Aim of this experiment: find the share of Al replaced by Ga that brings the effective electron mass of Zn2Al3InO8 (Cm) to 0.217 mₑ (tolerance 0.005 mₑ). Method: PBE, as implemented in VASP 6.6.1. Keep in mind that calculations are possible at 0, 33.3, 66.7 and 100 % and at no other settings.

At 100 %, the first calculation gives 0.182 mₑ.

The first run used a setting at one end of the available range, and its result came out too low. Only settings on one side are left to try, so the next run uses 66.7 %. It gives 0.218 mₑ.

With this, the target of 0.217 mₑ is met within the tolerance, and the search stops.

By interpolation between the runs, the setting for exactly 0.217 mₑ is about 67.6 %.